So for MgZnTeSe (Pmm2), we're looking for the biaxial strain in the (001) plane where the volume per atom comes out at 28.86 Å³, within 0.02 Å³. The runs are PET-OMat-S, done in UPET 0.3.1. We can't pick any setting we like. We can run at 0, +0.5, +1 and +1.5 %, and only there.

First run: 0 %. Result: 28.53 Å³. The last value was too low. We know stretching a crystal usually gives it more volume. That tells us the side to search. +0.5 % is next, and it gives 28.65 Å³. A linear estimate from the last two runs says about +1.38 %. Closest available is +1.5 %. It gives 28.87 Å³. That is close enough to 28.86 Å³. The search is done after three runs.